### The biaxial strain in the (001) plane that gives ZnSnP2 (I-42d) a chosen mean nearest-neighbour distance

Calculations with PBEsol, run in VASP, were used to find the biaxial strain in the (001) plane that brings the mean nearest-neighbour distance of ZnSnP2 (I-42d) to 2.384 Å, allowing a deviation of 0.002 Å. For this question the available runs cover -2, -1, 0, +1 and +2 % only.

A first calculation at 0 % returns 2.401 Å. So far the result is too high. It is known that stretching a crystal usually moves its atoms apart, so −2 % is the natural next step, and it gives 2.384 Å. The result lies within the allowed deviation from the target, so the search ends after two runs.